Films with (001) faces: identification of a crystal with a specified ionisation energy

A crystal with an ionisation energy of 7.46 eV (tolerance 0.10 eV) is sought among 11 films with (001) faces. Each candidate is calculated in turn, using HSE06@PBE in GPAW. The calculations used structures previously relaxed with PBE.

The table below lists the band gap for each candidate, as obtained in earlier calculations.

| candidate | crystal structure | film | band gap (eV) |
|---|---|---|---|
| SnO2(001) | Pbcn | 7.9 Å | 1.925 |
| MgGeO3(001) | C2/m | 11.9 Å | 4.187 |
| AlGaS3(001) | C2/m | 13.8 Å | 2.359 |
| Li2CO3(001) | C2/c | 5.8 Å | 6.661 |
| AlGaO3(001) | C2/m | 5.6 Å | 3.336 |
| KSbSe2(001) | P2/c | 6.3 Å | 1.719 |
| ZnWO4(001) | P2/c | 7.5 Å | 4.556 |
| Hf2S3O(001) | P2_1 | 6.6 Å | 2.665 |
| Mg2ZnO3(001) | Immm | 9.1 Å | 2.982 |
| MgH2(001) | rutile | 15.0 Å | 4.463 |
| CdAs(001) | Pbca | 12.2 Å | 0.866 |

In earlier results for films with (001) faces, the ionisation energy is mostly higher where the band gap is larger. This was taken as a guide for the search among films with (001) faces. MgH2(001) is calculated first: 6.18 eV. Since the result is too low, Li2CO3(001) follows, its band gap being larger at 6.661 eV. It gives 7.43 eV. With this result the search ends, since this crystal is the one being looked for.